For ReW2MoTe8 (Pm), the aim is a uniaxial stress of 2.39 GPa, within 0.20 GPa, and the strain along [100] under uniaxial stress needed for it is sought through calculations with PBE+D3(BJ) in VASP. Runs could be performed at -1.6, -0.8, +0.8 and +1.6 % and at no other settings.

A first calculation at -0.8 % gives -1.13 GPa.

The value so far was too low. Since more stretching needs more tensile stress, the next run moved to +1.6 %, which gave 2.26 GPa. The result falls within the tolerance, which concluded the search.